# Search among crystals of space group P3m1 for a target minimum optical phonon frequency

The question is which of 10 crystals of space group P3m1 has a minimum optical phonon frequency of 24.3 cm⁻¹, within 4.0 cm⁻¹. The minimum optical phonon frequency is calculated for one candidate at a time with PET-OMat-S in UPET 0.3.1. For reference, bulk modulus is listed below for all candidates, taken from calculations made earlier.

| candidate | bulk modulus (GPa) |
|---|---|
| Hg4Se3S | 42.8 |
| Cd2Hg6Se3S5 | 46.5 |
| HfMo2CN2 | 279.0 |
| Si3GeC2 | 133.5 |
| InNiAuSn | 85.6 |
| Al2In4Sb3As3 | 45.5 |
| CoNi2Mo2Si4 | 171.4 |
| HfWB | 186.2 |
| MoSi3C4 | 204.9 |
| Ni7Si2Ge2 | 174.8 |

For crystals of space group P3m1, earlier results indicate that the minimum optical phonon frequency is mostly higher when the bulk modulus is higher. This trend was applied when selecting candidates.

For MoSi3C4, the first candidate, a minimum optical phonon frequency of 101.3 cm⁻¹ is calculated. Too high a value is found, so the search moves to a lower bulk modulus. For InNiAuSn, with 85.6 GPa, 91.5 cm⁻¹ is obtained. With the result above the target, Hg4Se3S is calculated next, as its bulk modulus of 42.8 GPa is lower. This yields 21.4 cm⁻¹. The target of 24.3 cm⁻¹ is met within the tolerance, so this crystal is the one that was looked for.